This section determines the shear strain between [100] and [001] required for WSi2 (I4/mmm) to reach a maximum zone-centre phonon frequency without LO shift of 467.5 cm⁻¹ within 0.5 cm⁻¹. All runs were performed in the unnamed code at the HISS level. Of all conceivable settings, runs are possible only at 0, +1.8, +3.6 and +5.4 %.

The search was started at 0 %, where a value of 462.2 cm⁻¹ was obtained. A value that was too low was obtained with the first run, which used an extreme setting. Settings on one side only are left to be tried. +1.8 % was run next and yielded 463.3 cm⁻¹. Since the target was approached but not reached, the setting was taken further to +5.4 %, where 473.1 cm⁻¹ was obtained. Joining the last two results by a straight line puts the target at roughly +3.3 %. At +3.6 %, the nearest available setting, the result was 467.4 cm⁻¹. The target of 467.5 cm⁻¹ is thereby met within the tolerance, and the search was stopped.